The goal is a mean nearest-neighbour distance of 2.690 Å for Sc2GeTe2Se2 (Imm2), within 0.001 Å. We change the strain along [010] under uniaxial stress and calculate the mean nearest-neighbour distance with PBEsol, using GPAW 26.7.0. Pick the setting from this list: -1, -0.5, 0, +0.5 and +1 %. Other values cannot be run.

The first run is at 0 %. It gives 2.694 Å. With -0.5 % we get 2.692 Å. We chose this setting because the last value was too high and stretching a crystal usually moves its atoms apart. A straight line through the last two runs reaches the target at about -1.00 %. The nearest available setting is -1 %. It gives 2.690 Å. This is within the tolerance, so the search ends.